We are looking for a crystal among 10 sheets that contain gallium whose in-plane Young's modulus is 62.09 N/m, to within 0.90 N/m. Each candidate is calculated with PET-OMAD-S in UPET, one after the other.

Earlier calculations already give the mean nearest-neighbour distance for every candidate. These values are collected here.

```
candidate      mean nearest-neighbour distance (Å)
Ga3In3Te3SeS2                                2.575
GaS                                          2.330
Ga6TeSe2S3                                   2.417
Ga3In3Te2SeS3                                2.528
Ga2TeS                                       2.465
GaInTeSe                                     2.621
Ga6Te2SeS3                                   2.438
GaTe                                         2.547
Ga6Te2Se3S                                   2.444
GaHgSeS                                      2.484
```

Within sheets that contain gallium, earlier results link a larger mean nearest-neighbour distance to a lower in-plane Young's modulus in most cases. This relation shapes the choice of candidates.

We started with GaTe, which gives 54.58 N/m. Too low. We therefore moved to a smaller mean nearest-neighbour distance and took GaHgSeS, with 2.484 Å. It yields 35.01 N/m. For GaHgSeS the value went the wrong way, which shows that the mean nearest-neighbour distance alone does not decide the outcome. Since the value is too low, we picked GaS, which has a smaller mean nearest-neighbour distance of 2.330 Å. The result is 79.32 N/m. A linear estimate from the two most recent results gives a mean nearest-neighbour distance of about 2.390 Å. The nearest remaining crystal is Ga6TeSe2S3, with 2.417 Å, and it gives 67.17 N/m. Drawing a straight line through the last two results, we expect the target at a mean nearest-neighbour distance of roughly 2.453 Å. Ga6Te2Se3S, with 2.444 Å, is the nearest remaining candidate and gives 62.06 N/m. The result lies close enough to 62.09 N/m, which makes this crystal the one we wanted. The search ended after five runs.